Target lattice parameter c for Hf (hcp) through adjustment of the pressure

The target is a lattice parameter c of 5.1281 Å for Hf (hcp), with a tolerance of 0.0040 Å. We vary the pressure and calculate each setting with CHGNet 0.3.0 in the chgnet package. The choice is limited to 0, 1, 2 and 4 GPa. Runs at other settings are not possible.

The first run, at 1 GPa, gives 5.1485 Å. The result so far is too high, and pressure usually shortens the lattice parameters. On that basis the search continues with 4 GPa, which returns 5.0873 Å. The last two points, joined by a straight line, suggest about 2.0 GPa. We take the nearest available setting, 2 GPa, which gives 5.1307 Å. This meets the target of 5.1281 Å within the tolerance, so no further runs are needed.